The volume per atom of crystals that contain indium and the search for a given value

I searched 12 crystals that contain indium for a volume per atom of 14.01 Å³, allowing 0.60 Å³. The calculations were made with r2SCAN+D3(BJ) in VASP, one candidate after another.

Each candidate's mean atomic mass, known in advance, is given below:

```json
[
  {"candidate": "In2TeSe", "structure": "Pmn2_1", "mean atomic mass (u)": 109},
  {"candidate": "ZnIn2S4", "structure": "P6_3mc", "mean atomic mass (u)": 60},
  {"candidate": "InBP2", "structure": "P3m1", "mean atomic mass (u)": 47},
  {"candidate": "ScInS3", "structure": "P3m1", "mean atomic mass (u)": 51},
  {"candidate": "AlGaIn2As4", "structure": "Pmm2", "mean atomic mass (u)": 78},
  {"candidate": "InB2N3", "structure": "R32", "mean atomic mass (u)": 30},
  {"candidate": "Ga3InS4", "structure": "Cm", "mean atomic mass (u)": 57},
  {"candidate": "GaInAsP", "structure": "P3m1", "mean atomic mass (u)": 73},
  {"candidate": "In4Se3S", "structure": "P-6m2", "mean atomic mass (u)": 91},
  {"candidate": "AlGaIn2P4", "structure": "P3m1", "mean atomic mass (u)": 56},
  {"candidate": "InCuI4", "structure": "C2/m", "mean atomic mass (u)": 114},
  {"candidate": "InTe", "structure": "P-1", "mean atomic mass (u)": 121}
]
```

Among crystals that contain indium, a higher mean atomic mass has mostly gone together with a larger volume per atom in earlier results, and this guided the search. The first candidate was GaInAsP, for which the volume per atom came out as 23.90 Å³. Since this exceeds the target, I turned to a crystal with a lower mean atomic mass, namely InB2N3 (30 u), and obtained 13.90 Å³. That result identifies the crystal I was looking for, and no further candidates were examined.